So, for Al4As3P (Amm2), we're looking for the biaxial strain in the (001) plane where the band gap comes out at 1.04 eV, within 0.01 eV. Each run is a PBEsol calculation in Quantum ESPRESSO. Before guessing, remember that the setting can only be -2.4, -1.6, -0.8 and 0 %, because those are the runs we are able to do.

At 0 %, the first calculation comes out at 1.19 eV.

Look at where we started: an end of the range, and the value was already too high. Only one direction is left, so we go to −1.6 %, which gives 1.04 eV. Here the result is inside the tolerance, and the search is done after two runs.